# Search over biaxial strain in the (001) plane for a target density of Cu2Ag3Au3 (P-4m2)

The aim is to find the biaxial strain in the (001) plane at which Cu2Ag3Au3 (P-4m2) has a density of 13.08 g/cm³, within 0.02 g/cm³. Each run is a PBE calculation in SIESTA 5.4.2. The choice of setting is restricted to -3, -1.5, 0, +1.5 and +3 %.

The first run, at 0 %, gives 12.96 g/cm³. Value too low. The correction follows from the fact that stretching a crystal usually lowers its density, so -1.5 % is run next and gives 13.09 g/cm³. This is within the tolerance, and the search ends after two runs.